At which share of Ti replaced by Zr does the mean nearest-neighbour distance of Hf4Ti3IrSi8 (Pm) come to 2.5184 Å, give or take 0.0020 Å? We answer this with r2SCAN runs in the unnamed plane-wave code. The available settings are limited to 0, 33.3, 66.7 and 100 %, and the answer must be sought among these.

The first run, at 100 %, gives 2.5600 Å. Since the first run already used an extreme setting and its value was too high, the search can only move one way. 66.7 % is next and gives 2.5461 Å. Drawing a straight line through the last two points puts the target near 0 %. So next is 0 %: 2.5191 Å. This falls within the tolerance of the target, and the search ends after three runs.

Here are all the runs from above, in the order they were made:

| share replaced (%) | mean nearest-neighbour distance (Å) |
|---|---|
| 100 | 2.5600 |
| 66.7 | 2.5461 |
| 0 | 2.5191 |